Matching a required minimum direct gap within a set of crystals that contain sulfur

Here the search runs over 13 crystals that contain sulfur. The aim is a minimum direct gap of 1.6 eV, within 0.1 eV, and each candidate is calculated separately with PBEsol in GPAW. Before these calculations were made, the structures were relaxed with PBE, a different method.

The mean atomic mass is already known for all candidates. It is listed in the following table.

| candidate | structure | mean atomic mass (u) |
|---|---|---|
| BaAg2S2 | P-3m1 | 83 |
| GaTlTeS | Pm | 108 |
| Zn3Te2S | Cm | 81 |
| Cd2SeS | Cm | 84 |
| Na2ZnS2 | P2_1/c | 35 |
| KYS2 | R-3m | 48 |
| Li2NbPS6 | R3 | 33 |
| Mg3CdTe3S | Pmm2 | 75 |
| MgPbSeS | Pmm2 | 86 |
| Sc2HgS4 | P-42m | 60 |
| NaLiNbPS6 | R3 | 35 |
| BaTiSO2 | Pm | 50 |
| KNaH2S2 | Pm | 21 |

The choice is guided by what earlier results show for crystals that contain sulfur: a higher mean atomic mass usually comes with a smaller minimum direct gap.

For KNaH2S2, the first candidate, the calculation gives a minimum direct gap of 2.8 eV. This is too high, so the next candidate should have a higher mean atomic mass: Sc2HgS4, with a mean atomic mass of 60 u. It gives 1.6 eV. With this, the crystal that matches the target of 1.6 eV has been found.